**Searching point defects in crystals that contain arsenic for a target change in volume per atom**

The task is to find, among 10 point defects in crystals that contain arsenic, a crystal whose change in volume per atom lies within 0.100 % of 1.265 %. Candidates are calculated one after the other with r2SCAN in GPAW 26.7.0.

For each candidate, the distance to the site's neighbours is already known from earlier calculations and is given below.

| candidate | crystal structure | defect | mean distance to neighbours (Å) |
|---|---|---|---|
| AlGaInAs3 | Cm | Ge-doped, cell of 24 atoms | 2.54 |
| OsAs2 | Pnnm | Sb-doped, cell of 24 atoms | 2.58 |
| PtAs2 | Pa-3 | Co-doped, cell of 24 atoms | 2.39 |
| AlGa4As5 | I-4 | Be-doped, cell of 40 atoms | 2.29 |
| BaRh2As2 | I4/mmm | Cs-doped, cell of 25 atoms | 3.76 |
| AlAs | zinc blende | Zn-doped, cell of 32 atoms | 2.45 |
| Ga5AsP4 | Imm2 | 10% Si | 2.29 |
| ZrCuSiAs | P4/nmm | Sn-doped, cell of 32 atoms | 2.72 |
| B3Sb2As | P3m1 | 25% C | 2.04 |
| B3SbAs2 | P3m1 | Sn-doped, cell of 24 atoms | 2.24 |

The search is guided by earlier results for point defects in crystals that contain arsenic, in which those with a larger distance to the site's neighbours mostly also have a larger change in volume per atom. The first candidate is Zn-doped AlAs, and its change in volume per atom comes out as −0.160 %. With the value too low, a candidate with a larger distance to the site's neighbours follows. Sb-doped OsAs2, whose distance to the site's neighbours is 2.58 Å, gives 1.657 %. A straight line through the last two results puts the target at a distance to the site's neighbours of about 2.55 Å. Of the candidates left, Ge-doped AlGaInAs3 comes nearest (2.54 Å), and it gives 1.167 %. This crystal is the one that was looked for, and the search ends after three runs.